## Search for the pressure that yields a target lattice parameter b in CdP2 (Pna2_1)

This search addresses the pressure at which CdP2 (Pna2_1) attains a lattice parameter b of 5.3241 Å (tolerance 0.0050 Å), using GPAW 26.7.0 at the PBEsol level. Only the settings 0, 1, 2, 3 and 4 GPa were accessible to the calculations.

An initial run at 0 GPa yields 5.3809 Å.

1 GPa was tried next, because the value so far was too high and pressure usually shortens the lattice parameters. It gave 5.3523 Å.

From a straight line through the two most recent results, the target is expected at about 2.0 GPa. At 2 GPa, the nearest available setting, 5.3252 Å is obtained.

With this value, the target of 5.3241 Å is reached within the tolerance after three runs, and the search was stopped.